At which biaxial strain in its plane does the minimum direct gap of Mo2SeS3 (single layer) equal 1.67 eV, within 0.01 eV? Calculations with PBE in GPAW 26.7.0 settle it. The search is limited to -0.8, 0, +0.8 and +1.6 %. Runs cannot be made at any other setting.

A first calculation at 0 % gives 1.59 eV.

Too low so far. To find the direction, the next run is at +1.6 %. The result is 1.43 eV.

The last two runs define a straight line. It meets the target near -0.80 %. The run is made at -0.8 %, the nearest setting, and gives 1.67 eV.

This lies within the tolerance. The search took three runs.